Screening crystals that contain arsenic by effective electron mass

An effective electron mass of 0.34 mₑ, within 0.03 mₑ, is sought among 15 crystals that contain arsenic. The effective electron mass of each candidate is obtained separately from a PBE calculation in CP2K.

Earlier calculations have already provided the band gap of every candidate, summarised in the table that follows.

```
candidate        structure  band gap (eV)
Al3Ga3Sb2As4            Cm            0.4
SiAsPO7               P2_1            2.7
AlGa2AsP2            I-4m2            1.2
Al2GaSbAs2              Cm            0.7
B6Sb3AsP2             P31m            0.3
GeAs2S4               Pnma            0.7
AlIn2AsP2               Cm            0.8
Al4SbAs2P               Cm            1.0
FeAsO3                 R3m            1.1
AlGa4InAs3P3            P1            0.6
Ga3B3AsN5               Cm            0.4
Al3As2PO12              C2            4.1
LiZnAs        half-Heusler            0.5
Ga4As3P              I-42m            0.4
KAsS2                 R-3m            1.0
```

Earlier results for crystals that contain arsenic point to a tendency for the effective electron mass to be larger when the band gap is larger, and the search makes use of this. The calculation for FeAsO3, the first candidate, yields an effective electron mass of 4.48 mₑ. Since the result lies above the target, the next candidate should have a smaller band gap. The crystal B6Sb3AsP2, with 0.3 eV, gives 0.33 mₑ. This meets the target of 0.34 mₑ within the tolerance, so this crystal is the match, after two runs.